The task is to find a pressure for Cu5Br4F (I4/mmm). At that pressure, the volume per atom should be 17.077 Å³, within 0.100 Å³. Calculations with r2SCAN in GPAW answer this. The settings at which a calculation may be performed are restricted to 0, 3, 6 and 9 GPa.

The first result is 18.917 Å³. It comes from the run at 0 GPa. So far the result was too high. It is known that pressure lowers the volume per atom. That pointed to 3 GPa as the next setting. The run gave 17.962 Å³. A straight line through the last two runs reaches the target at about 5.8 GPa. The nearest available setting is 6 GPa. It gives 17.293 Å³. The direction was right. The step was too short. So 9 GPa is next, and it gives 16.764 Å³. Result: no setting fits. The neighbours 6 GPa and 9 GPa straddle the target of 17.077 Å³. Both miss it by more than the tolerance. The closer value is 17.293 Å³, for 6 GPa. A straight line between the two results reaches the target at about 7.2 GPa.